For 9 crystals of space group Immm that contain iridium, the aim is to find one with a maximum zone-centre phonon frequency without LO shift of 243 cm⁻¹ (tolerance 7 cm⁻¹). The maximum zone-centre phonon frequency without LO shift was obtained one candidate at a time, using PET-OMat-S in UPET. For each candidate, the mean atomic mass is already available:

```json
[
  {"candidate": "Co2IrSi6", "mean atomic mass (u)": 53.2},
  {"candidate": "Ni2IrSi6", "mean atomic mass (u)": 53.1},
  {"candidate": "TbIrSi2", "mean atomic mass (u)": 101.8},
  {"candidate": "TiIr2WO8", "mean atomic mass (u)": 62.0},
  {"candidate": "Co3Ir2", "mean atomic mass (u)": 112.2},
  {"candidate": "AlCo2Ir", "mean atomic mass (u)": 84.3},
  {"candidate": "Pd3Ir2", "mean atomic mass (u)": 140.7},
  {"candidate": "Ni4IrSi10", "mean atomic mass (u)": 47.2},
  {"candidate": "CoIr2Si6", "mean atomic mass (u)": 68.0}
]
```

Since earlier results for crystals of space group Immm that contain iridium show that a lower maximum zone-centre phonon frequency without LO shift is mostly found together with a higher mean atomic mass, the candidates were chosen accordingly.

The search begins with Ni2IrSi6. Its maximum zone-centre phonon frequency without LO shift comes out as 385 cm⁻¹. Too high a value is obtained, so the search moves to a higher mean atomic mass. AlCo2Ir, at 84.3 u, gives 370 cm⁻¹. The value is too high. A candidate with a higher mean atomic mass, Co3Ir2 at 112.2 u, was calculated next and yields 241 cm⁻¹. The search therefore stops here, since this is the crystal that was sought.